The aim here is to find at which share of N replaced by C the lattice parameter c of ZrHf3N4 (Pmmm) comes to 6.4618 Å, within 0.0020 Å. I answer this with r2SCAN calculations in VASP. Calculations can be carried out only at the following settings: 0, 6.25, 12.5 and 25 %.

I started the search at 0 %, which gave 6.4179 Å. My first run, at an end of the range of settings, fell short of the target. With every remaining setting on one side of it, I continued with 6.25 % and obtained 6.4318 Å. A straight line through the last two runs reaches the target at about 19.7 %. The nearest available setting is 25 %, which gave 6.4614 Å. This lies within the tolerance around the target of 6.4618 Å, so I ended the search after three runs.